Calculations with HSE06@PBE in GPAW are used to find, among 11 crystals of three elements, a crystal whose band gap equals 4.21 eV to within 0.10 eV. Only one candidate is calculated at a time. The geometries were not relaxed in these calculations but had been optimized earlier with LDA. The candidates are listed below together with their mean atomic masses, which are known in advance.

```
candidate	structure	mean atomic mass (u)
ZrSi5N8	Pm	24.6
CsPbI3	cubic perovskite	144.2
Cd4Te3S	P-43m	108.1
GaAlAs2	P-4m2	61.6
MgZn5O6	P3m1	37.3
GaAlSb2	Cm	85.1
Mg5HgTe6	P3m1	90.6
Mg3ZnSe4	P3m1	56.8
TaAlO4	I-4m2	45.3
Mg3SeS2	P-3m1	36.0
GaNO4	P3_121	24.6
```

Earlier results for crystals of three elements show that those with a higher mean atomic mass mostly have a smaller band gap. This was used to guide the choice of candidates.

The first candidate is MgZn5O6, for which a band gap of 2.90 eV is obtained. With the result below the target, ZrSi5N8 is selected next for its lower mean atomic mass of 24.6 u. This yields 4.16 eV. This is within the tolerance of the target, 4.21 eV, and this crystal is therefore identified as the one sought. The search ended after two runs.